For MgSe (wurtzite), the task is to find the pressure at which the mean nearest-neighbour distance comes to 2.52 Å, give or take 0.01 Å. The runs were done with PBEsol in VASP 6.6.1. Since the calculations can only be done at 0, 1.5, 3, 4.5 and 6 GPa, the question really comes down to which of these settings gets closest.

I started at 0 GPa, which gives 2.57 Å. The current result is too high, and pressure usually brings the atoms closer together. Putting those two together, the next setting to try was 1.5 GPa. It gave 2.54 Å.

A straight line through the last two runs reaches the target at about 2.5 GPa. The nearest setting available is 3 GPa, which gives 2.52 Å. That is close enough to 2.52 Å, so no further runs were needed.